Which of these 14 crystals of space group P-3m1 that contain antimony comes to a Debye temperature of 181.04 K within 5.00 K? Candidates are taken one at a time, with PBEsol calculations in VASP 6.6.1.

The mean atomic mass of every candidate is already known and is listed below.

\begin{tabular}{lr}
\hline
candidate & mean atomic mass (u) \\
\hline
YbMg2Sb2 & 93 \\
CuPdSb2 & 103 \\
BaMg2Sb2 & 86 \\
CaMg2SbAs & 57 \\
LiSbS2 & 48 \\
LiSbTe2 & 96 \\
SrCa2Sb2 & 82 \\
Mg3Sb2 & 63 \\
BaCa2Sb2 & 92 \\
Ca3Sb2 & 73 \\
SrCd2Sb2 & 111 \\
AlIn2SbP2 & 73 \\
BaCd2Sb2 & 121 \\
NiCuSb2 & 91 \\
\hline
\end{tabular}

Among crystals of space group P-3m1 that contain antimony, a higher mean atomic mass has mostly gone with a lower Debye temperature in earlier results. The search uses this as a guide.

A first run on Mg3Sb2 returns a Debye temperature of 243.29 K. As the result is above the target, the next candidate should have a higher mean atomic mass. NiCuSb2, at 91 u, comes out at 290.87 K. Against expectation, NiCuSb2 lands further from the target. Mean atomic mass is evidently not the only factor, and the search continues. Since that is too high, BaCd2Sb2 is run next for its higher mean atomic mass (121 u). It gives 166.66 K. Linear estimate from the last two results: a mean atomic mass of about 118 u. The closest remaining candidate is SrCd2Sb2, at 111 u, which gives 184.00 K. That is the one. Four runs in all.